**Tuning the lattice parameter c of TiNb (R-3m) through the pressure**

The aim of this part of the work was to locate the pressure for which the lattice parameter c of TiNb (R-3m) equals 14.353 Å within a tolerance of 0.020 Å. The calculations were carried out with PBE in VASP. Since runs are possible only at 0, 2.5, 5 and 10 GPa, the answer is restricted to these values.

At 5 GPa, the initial run gives 14.189 Å. It is known that pressure usually shortens the lattice parameters. As the current result was too low, this pointed to 2.5 GPa as the next setting, and the run there gave 14.275 Å. The straight line defined by the last two results crosses the target at approximately 0.2 GPa, so the next run was made at 0 GPa, the nearest available setting. It yields 14.364 Å. The result is thus within the tolerance, and the search concluded after three runs in total.